### Crystals that contain titanium and the search for a wanted formation energy

The task is to find, among 11 crystals that contain titanium, a crystal with a formation energy of −2.785 eV/atom within 0.100 eV/atom. We use PBEsol in VASP and treat the candidates one by one. The table below gives the known mean atomic mass of each candidate.

| candidate | structure | mean atomic mass (u) |
|---|---|---|
| Ti4Co5Ni | P4/mmm | 54.5 |
| ScTi2FeO6 | R3 | 29.3 |
| SrTiO3 | P3m1 | 36.7 |
| TiW2MoGe8 | Pm | 91.0 |
| Ti3SiC2 | P6_3/mmc | 32.6 |
| TiS2 | rutile | 37.3 |
| TiWTe8 | P422 | 125.3 |
| SrCaTiPtO6 | I-4 | 46.7 |
| ZrHf2TiNb2N6 | C2 | 63.8 |
| Hf2TiC3 | I4/mmm | 73.5 |
| TiWO4 | Pmmm | 49.3 |

Among crystals that contain titanium, a higher mean atomic mass mostly goes with a higher formation energy, as earlier results show. The search uses this relation to choose its candidates.

The first candidate is Hf2TiC3, and its formation energy comes out as −0.944 eV/atom. The value lies above the target. We therefore choose Ti3SiC2, with a lower mean atomic mass of 32.6 u, and obtain −0.925 eV/atom. Here Ti3SiC2 departs from the expected trend and moves away from the target, so more than the mean atomic mass matters. The search continues. We are above the target and move to ScTi2FeO6, whose mean atomic mass of 29.3 u is lower. This gives −2.804 eV/atom. The crystal therefore satisfies the condition, and the search stops here.